We want to find the biaxial strain in the (100) plane at which WO3 (P2_1/c) has a band gap of 1.016 eV, give or take 0.020 eV. The runs use LDA in SIESTA 5.4.2. The crystal structures had been relaxed with PBEsol before these calculations. Keep in mind that calculations can be run only at -3, 0, +1.5 and +3 %, so the answer has to be one of these settings.

Our starting point is 0 %, which gives 1.329 eV. Too high so far. We need a second point to see the trend, and a run at +1.5 % gives 1.154 eV. A straight line through the last two runs reaches the target at about +2.7 %. The nearest available setting is +3 %, which gives 1.027 eV. With this result inside the tolerance, the search is complete. It took three runs in total.